## Finding the share of Sb replaced by As that gives GaAlSb2 (R3m) a set density

Target: a density of 4.540 g/cm³ for GaAlSb2 (R3m), within 0.020 g/cm³. Calculations with PBE in VASP 6.6.1 search over share of Sb replaced by As. The search is limited to runs at 0, 25, 50, 75 and 100 %.

Run one: 100 %, with 4.319 g/cm³.

The first run used the extreme setting and gave a value that is too low, so only settings on one side remain. The next is 50 %, which gives 4.549 g/cm³.

The result lies within tolerance, and the search is complete after two runs.

By interpolation, about 52.0 % would give exactly 4.540 g/cm³.